## TiNb3N4 (P-6m2): steering its mean nearest-neighbour distance with the biaxial strain in the (0001) plane

For TiNb3N4 (P-6m2), the goal is a mean nearest-neighbour distance of 2.1864 Å, with a tolerance of 0.0010 Å. The setting to vary is the biaxial strain in the (0001) plane, and each run is a PET-MAD-S 1.6 calculation in UPET 0.3.1. The available runs cover -3, -2, -1 and 0 % and nothing in between.

The first run, at 0 %, gives 2.2048 Å.

So far the result is too high, and stretching a crystal usually moves its atoms apart. That points the search toward -1 %, where the value becomes 2.1955 Å.

A linear estimate based on the last two runs lands at about -2.0 %, so the next run uses -2 %, the nearest available setting. It gives 2.1864 Å.

This result falls inside the tolerance, and the search stops here.